This entry tracks the search for the share of S replaced by Se that brings the formation energy of W3MoTe2S6 (Pm) to -0.716 eV/atom, within 0.010 eV/atom, using PBE+D3(BJ) calculations in VASP. We only have calculations at 0, 16.7, 50, 83.3 and 100 %, so those are the settings to choose from.

We start at 83.3 %, which gives -0.492 eV/atom.

Too high so far. To see which way the value moves, we add a run at 100 %, which gives -0.453 eV/atom.

The last step went the wrong way, so the next run is on the other side, at 16.7 %. It gives -0.676 eV/atom.

From the last two runs, a linear estimate gives roughly 2 %. The next run is at 0 %, the nearest available, and gives -0.721 eV/atom.

It is within the tolerance, so the search is done after four runs.